**A wanted volume per atom among crystals with the wurtzite structure**

The question is which of 14 crystals with the wurtzite structure comes within 1.00 Å³ of a volume per atom of 37.47 Å³. Calculations with PBE in VASP check one candidate at a time.

The mean atomic mass of every candidate is already known:

| candidate | mean atomic mass (u) |
|---|---|
| SiN | 21.0 |
| NaI | 74.9 |
| AsF | 47.0 |
| SnSe | 98.8 |
| AlP | 29.0 |
| PbB | 109.0 |
| HgTe | 164.1 |
| BeTe | 68.3 |
| SiTe | 77.8 |
| SiPb | 117.6 |
| PtSe | 137.0 |
| InF | 66.9 |
| SnCl | 77.1 |
| AlC | 19.5 |

The choice follows a trend seen in earlier results for crystals with the wurtzite structure. Those with a higher mean atomic mass mostly have a larger volume per atom.

The first candidate is SnSe, with a volume per atom of 34.78 Å³. The value is too low. Next comes PbB, with a higher mean atomic mass of 109.0 u, and it gives 20.93 Å³. The result for PbB moves away from the target, against the rule of thumb, so the mean atomic mass does not decide everything. Since the value is too low, we choose HgTe, whose mean atomic mass is higher at 164.1 u. Its result is 36.91 Å³. This crystal meets the target of 37.47 Å³. The search ends after three runs.